**KCl (rock salt): setting the density by means of share of Cl replaced by I**

This section describes a search for the share of Cl replaced by I that brings the density of KCl (rock salt) to 2.687 g/cm³, within 0.060 g/cm³. All runs use PET-OMAD-S in UPET 0.3.1. The set of admissible settings is restricted to 0, 25, 50, 75 and 100 %.

An initial calculation at 75 % yields 2.948 g/cm³.

As the value is too high and its dependence on the setting is not yet known, the next run is made at 100 %, with the result 3.206 g/cm³.

Fitting a straight line to the two most recent runs gives an estimate of about 50 %. The nearest setting that can be used is 50 %, where the result is 2.667 g/cm³.

This value agrees with the target of 2.687 g/cm³ within the tolerance, so no further run is required.